**The share of Cd replaced by Mg at which Cd6Te5Se (P31m) reaches a target transverse speed of sound**

We search for the share of Cd replaced by Mg that sets the transverse speed of sound of Cd6Te5Se (P31m) to 1.679 km/s within 0.010 km/s. Each run uses PET-OMat-S in UPET. Calculations are available only at 16.7, 50, 83.3 and 100 %.

Our first run uses 100 % and returns 1.892 km/s. At the edge of the available range, the first setting gives a value above the target. The search is thus restricted to one side. Setting 83.3 % is tried next and yields 1.811 km/s. A straight line through the last two runs reaches the target near 56 %. The nearest available setting is 50 %. It gives 1.682 km/s. The target, 1.679 km/s, is thus met within the tolerance. In total the search took three runs.